## Finding the biaxial strain in the (001) plane that gives SnO2 (rutile) a desired band gap

The question here is at which biaxial strain in the (001) plane the band gap of SnO2 (rutile) reaches 0.548 eV, within 0.006 eV. Calculations with LDA in SIESTA are used to answer it. Calculations are available only at the following settings: 0, +0.5, +1 and +1.5 %.

The search opens with a run at 0 %, which gives 0.596 eV.

Starting at the limit of the range, the first run gave too high a value. The remaining settings all lie on one side of it. Of these, +1 % comes next. Its run gives 0.510 eV.

From a linear estimate based on the last two runs, the target should be reached near +0.56 %. The closest setting we can use is +0.5 %, and it yields 0.551 eV.

The result lies within the tolerance of the target value, so no further runs are needed.

Each run mentioned above appears in the table that follows, listed in the sequence in which it was made.

| strain (%) | band gap (eV) |
|---|---|
| 0 | 0.596 |
| 1 | 0.510 |
| 0.5 | 0.551 |